Search over share of Nb replaced by V for a given density of TaNb3O8 (C2/m)

The aim is to find the share of Nb replaced by V at which the density of TaNb3O8 (C2/m) reaches 6.014 g/cm³, to within 0.040 g/cm³. This is answered with CHGNet 0.3.0 calculations in the chgnet package. The available runs are restricted to 0, 33.3, 66.7 and 100 %.

Run one is made at 33.3 % and gives 6.213 g/cm³.
Too high so far. A second run, needed to establish the direction, is made at 0 % and returns 6.700 g/cm³.
The change was in the wrong direction. A run on the opposite side, at 100 %, gives 5.870 g/cm³.
Since the target falls between the values at 33.3 % and 100 %, a run at 66.7 %, which sits between them, comes next. This gives 6.025 g/cm³.
The result is within tolerance, which concludes the search.